We want the pressure at which Ni3Ag3Sn2 (P4mm) has a volume per atom of 14.622 Å³. A deviation of up to 0.030 Å³ is acceptable. The calculations use PBEsol in VASP 6.6.1. The allowed settings are 0, 2, 4 and 6 GPa, and no others.

We begin at 0 GPa. The result is 15.226 Å³. We have a value that is too high. It is known that pressure lowers the volume per atom. That points the search toward 2 GPa. With 2 GPa we obtain 15.004 Å³. A linear estimate from the last two runs gives about 5.4 GPa. The nearest setting we can use is 6 GPa. There the value is 14.615 Å³. The tolerance is met. The search took three runs.